**Matching a target lattice parameter b in KNaH4N2 (Pm) by varying the pressure**

The pressure is sought at which the lattice parameter b of KNaH4N2 (Pm) reaches 3.448 Å, within 0.010 Å. This is answered by calculations with r2SCAN in VASP. Only the settings 0, 1.5, 3 and 4.5 GPa are available for runs.

A first run at 1.5 GPa gives 3.521 Å.
The present value is too high. The side to search is set by a known relation: pressure usually shortens the lattice parameters. Accordingly 4.5 GPa is used. It yields 3.412 Å.
A straight line through the last two runs reaches the target at about 3.5 GPa. The nearest available setting is 3 GPa. It gives 3.453 Å.
This lies within the tolerance of the target. The search is finished after three runs.